Which of these 9 crystals of space group Cmcm that contain selenium has a maximum atomic spin moment of 3.1 μB, within 0.1 μB? We calculate the maximum atomic spin moment one candidate at a time with PBEsol in VASP. The table shows the density of states near the Fermi level of every candidate, taken from earlier calculations.

```
candidate,DOS within 0.2 eV of the Fermi level (states/eV per atom)
SrCoSeO,0.7
ThMnSe3,0.2
CrHSe2,0.1
CaCoSeO,0.7
CoPbSeO,0.6
ThCrSe3,0.5
BaCoSeO,0.6
MnHSe2,0.5
FeHSe2,0.7
```

In earlier results for crystals of space group Cmcm that contain selenium, the maximum atomic spin moment was mostly smaller where the density of states near the Fermi level was higher. This tells us which candidate to try next.

The first candidate is SrCoSeO, and its maximum atomic spin moment comes out as 2.0 μB. Since that is too low, we choose ThCrSe3, with a lower density of states near the Fermi level of 0.5 states/eV per atom, and obtain 3.1 μB. That is close enough to 3.1 μB. This crystal is the answer, and the search took two runs.